**Matching a wanted Young's modulus within a set of crystals of three elements**

To find a crystal with a Young's modulus of 553.3 GPa, within 10.0 GPa, among 10 crystals of three elements, we calculate the Young's modulus of the candidates one by one, with PET-OMat-S in UPET. Before choosing, we list the mean nearest-neighbour distance of each candidate, which earlier calculations have already provided.

| candidate | mean nearest-neighbour distance (Å) |
|---|---|
| Si6SnC7 (R3m) | 1.906 |
| AlNi4Ge3 (Im-3m) | 2.543 |
| Ni4WMo (C2/m) | 2.552 |
| HfWTe8 (P422) | 2.875 |
| Mg3Te2S (C2/m) | 2.794 |
| Al5InP6 (P3m1) | 2.399 |
| Co3Ni3Ru (R3m) | 2.482 |
| In3As2P (I-4m2) | 2.637 |
| Pb5TeSe4 (C2/m) | 3.113 |
| WMoN2 (Pmma) | 2.182 |

We are guided by earlier results for crystals of three elements, in which those with a larger mean nearest-neighbour distance mostly show a lower Young's modulus.

For Ni4WMo, the first candidate, the Young's modulus is 265.3 GPa.

That is too low, so we turn to a crystal with a smaller mean nearest-neighbour distance: WMoN2, whose mean nearest-neighbour distance is 2.182 Å. It gives 548.4 GPa.

That settles it: WMoN2, at 548.4 GPa, meets the target after two runs.